**Biaxial strain in the (100) plane and the energy above the undeformed crystal of AlNiCu (I4mm)**

The task is to locate the biaxial strain in the (100) plane for which the energy above the undeformed crystal of AlNiCu (I4mm) equals 1.24 meV/atom, with a tolerance of 0.09 meV/atom. All runs use PBEsol in GPAW. Calculations are available only at -2, -1, +1 and +2 %, so the question can be answered only for these settings.

Starting at -1 %, the calculation returns -0.37 meV/atom. With the result below the target and no direction yet known, a second run at +2 % is needed. It gives 1.20 meV/atom. The target is reached at +2 %, which gives 1.20 meV/atom. In total, two runs were made.